**Finding the strain along [111] under uniaxial stress that sets the transverse strain of C (diamond)**

Which strain along [111] under uniaxial stress gives C (diamond) a transverse strain of 0.19 %, within 0.02 %? Runs with SCC-DFTB in DFTB+ are used to find it. Runs are available only at -2.4, -1.2, +1.2 and +2.4 %.

The first setting is −1.2 %. It gives 0.10 %.

So far the result is too low. Because a crystal that is stretched in one direction usually shrinks across it, the search moved to −2.4 %. That run gave 0.20 %.

This value lies close enough to the target of 0.19 %. The search is complete.